**Finding the biaxial strain in the (0001) plane that gives Al3InO6 (R3) a target band gap**

The target is a band gap of 5.544 eV for Al3InO6 (R3), with a tolerance of 0.030 eV. We vary the biaxial strain in the (0001) plane and compute each setting with HSE06@PBE in GPAW. The crystal structures stem from an earlier relaxation with PBEsol. We restrict the calculations to the settings -2, -1, 0, +1 and +2 %, since the setup admits no others.

We start at +1 % and obtain 5.276 eV. We are below the target and do not yet know the direction, so we probe +2 %. The result is 5.093 eV. The last two runs define a line that meets the target at roughly -0.5 %. We take the nearest setting, 0 %, and get 5.421 eV. Drawing a straight line through the last two results, we expect the target at about -0.7 %. The run at -1 %, the nearest setting, yields 5.562 eV. The result meets the target of 5.544 eV within the tolerance, so the search stops here.

The table below lists all runs described above, in the order in which we make them.

| strain (%) | band gap (eV) |
|---|---|
| 1 | 5.276 |
| 2 | 5.093 |
| 0 | 5.421 |
| -1 | 5.562 |